This part looks for a crystal among 14 crystals that contain palladium whose longitudinal speed of sound is 3.6 km/s, with a tolerance of 0.1 km/s. Candidates are calculated one after the other with PET-OMAD-S, using UPET.

The table below lists the known mean atomic mass for each of the candidates.

| candidate | mean atomic mass (u) |
|---|---|
| TiPdGe (half-Heusler) | 75.6 |
| SrCuPdGe2 (I-4m2) | 80.6 |
| Pd2SiGe (Pmn2_1) | 78.4 |
| TiPdSi (Pnma) | 60.8 |
| InCuPd2 (P-6m2) | 97.8 |
| Pd4Te5Se3 (R3) | 108.4 |
| AuPdSn8 (C222) | 125.3 |
| PdAsSe (P2_13) | 86.8 |
| PdPtSi (Amm2) | 109.9 |
| PdPt3As8 (R-3) | 107.6 |
| LuPd (CsCl type) | 140.7 |
| AgAu2PdSn16 (P2) | 125.4 |
| In2PdPt (C2/m) | 132.8 |
| PdSi (Pnma) | 67.3 |

Earlier results for crystals that contain palladium show that those with a higher mean atomic mass mostly have a lower value of the longitudinal speed of sound. This was used to guide the choice of candidates.

The first calculation is for Pd4Te5Se3 and gives 3.8 km/s.

The value is too high. The next choice is therefore PdPtSi, which has a higher mean atomic mass of 109.9 u, and its result is 4.6 km/s.

Against the rule of thumb, PdPtSi gives a value further from the target. So the mean atomic mass is only a rough guide, and more candidates are tried. Since the result is above the target, a crystal with a higher mean atomic mass is chosen next. This is In2PdPt, whose mean atomic mass is 132.8 u, and it gives 3.6 km/s.

Since this lies within the tolerance, this crystal is the one being searched for.